# Strain along [001] under uniaxial stress needed for a given band gap of Al7GaN8 (Pmm2)

For Al7GaN8 (Pmm2), the strain along [001] under uniaxial stress is adjusted until the band gap comes to 3.696 eV, within 0.005 eV. The band gap is calculated with r2SCAN+D4 in VASP 6.6.1. Runs are available only at 0, +0.5, +1 and +1.5 %.

Run one is at +0.5 % and gives 3.759 eV. This lies above the target. A single run cannot show the trend, so the next run is at 0 %. The result is 3.792 eV. A straight line through the last two results meets the target near +1.45 %. The run at +1.5 % gives 3.699 eV. This is within the tolerance of the target, so the search stops.